Task: among 10 crystals that contain germanium, find one with a band gap of 0.42 eV, within 0.10 eV. I compute one candidate at a time, using PBEsol+D3(BJ) in GPAW 26.7.0. I relaxed all crystal structures with HSE06 before these calculations. Known mean atomic mass for all candidates:

```
candidate     structure  mean atomic mass (u)
BaGeF6             R-3m                    40
GeTe2          P4_12_12                   109
Cu4SiGeS6            P1                    46
GeSe2          P4_12_12                    77
GeS2           P4_12_12                    46
Zn3SiGe2P6           C2                    46
GeO2           P4_12_12                    35
Ag2GeTeS2          Imm2                    80
Mg2GeSnO6          C2/m                    34
Zn2Cu4SiGeS8         C2                    46
```

Among crystals that contain germanium, a higher mean atomic mass has mostly gone with a smaller band gap in earlier results. This guides my choice.

I begin with GeS2 and get a band gap of 1.76 eV. That is above the target. Next is GeSe2, with a higher mean atomic mass of 77 u. Result: 1.08 eV. The last two results, joined by a straight line, point to a mean atomic mass of about 107 u. I pick GeTe2, at 109 u, and get 0.45 eV. That matches 0.42 eV, so the search ends here.